Which thickness of a film with (11-20) faces gives Al3Ni (R-3m) a work function of 4.286 eV, allowing 0.010 eV? The answer comes from calculations with PBEsol, run in Quantum ESPRESSO. Runs can only be done at 4.2, 5.7, 7.1 and 8.5 Å. Nothing in between is available.

The search begins at 4.2 Å, with a result of 4.445 eV. With the first run at an extreme setting giving too high a value, there was only one way to go, and 7.1 Å was run next, giving 4.284 eV. The run at 7.1 Å gives 4.284 eV, which meets the target, after two runs in total.